# The share of Si replaced by Ge at which SnSiO4 (P2) reaches a desired lattice parameter c

At which share of Si replaced by Ge does the lattice parameter c of SnSiO4 (P2) reach 9.3896 Å, within 0.0050 Å? Calculations with MACE-MPA-0 in MACE answer this. We can compute the crystal only at 0, 33.3, 66.7 and 100 %.

The first run, at 100 %, gives 9.3587 Å.

No setting lies past the first one, and that first run gives a value that is too low. The search therefore turns to the remaining side and tries 33.3 %, which produces 9.4048 Å.

A straight line through the last two runs reaches the target at about 55 %. The nearest available setting is 66.7 %, and it gives 9.3811 Å.

The target of 9.3896 Å lies between the results for 33.3 % and 66.7 %, two neighbouring settings, yet neither result falls within the tolerance. The closer one is 66.7 %, with 9.3811 Å. A straight line between the two results reaches the target at about 55 %.